Worked exercise: setting the volume per atom of Nb4AlC3 (P6_3/mmc) through the strain along [1-100] under uniaxial stress

Using PBEsol in VASP, we searched for the strain along [1-100] under uniaxial stress at which the volume per atom of Nb4AlC3 (P6_3/mmc) equalled 12.76 Å³ within 0.01 Å³. The available settings were -1.5, -0.75, 0, +0.75 and +1.5 %, and no calculations were made between or beyond them.

A first run was made at 0 %. It gave 12.71 Å³. The result so far was too low. Since stretching a crystal usually gives it more volume, the next run used +1.5 %, which gave 12.80 Å³. The linear estimate from the last two runs was about +0.83 %. The closest setting available was +0.75 %, and it gave 12.76 Å³. The value was within the tolerance of the target, which ended the search.